Among 10 films with (001) faces, which one reaches an electron affinity of 3.49 eV within 0.05 eV? PBE calculations in CP2K test one candidate at a time. Structural relaxation preceded these calculations and used PBEsol. The following table lists the band gap for every candidate, taken from earlier calculations.

\begin{tabular}{lrrr}
\hline
candidate & crystal structure & film & band gap (eV) \\
\hline
TiSiO4(001) & P2/c & 8.9 Å & 1.651 \\
SnS2(001) & Fd-3m & 5.2 Å & 1.272 \\
ZrS2(001) & P2\_1/c & 6.2 Å & 1.234 \\
AlGaCu2O4(001) & Pnnm & 4.4 Å & 0.787 \\
ZrSiO4(001) & – & 13 Å, O at the surface & 4.084 \\
ZrGeO4(001) & I4\_1/a & 5.3 Å & 3.684 \\
ScInO3(001) & C2/m & 13.1 Å & 2.813 \\
TiO2(001) & I4\_1/amd & 11.9 Å & 1.367 \\
ZnP2(001) & P4\_32\_12 & 18.4 Å & 1.424 \\
MgZnO2(001) & – & 11 Å, Zn at the surface & 1.420 \\
\hline
\end{tabular}

The search is guided by a trend seen in earlier results for films with (001) faces: where the band gap is larger, the electron affinity is mostly smaller. The calculation for ZrGeO4(001) comes first and yields 3.69 eV. To lower the result, a crystal with a larger band gap is taken: ZrSiO4(001) (4.084 eV). Its result is 3.46 eV. With 3.46 eV, ZrSiO4(001) meets the target of 3.49 eV after two runs.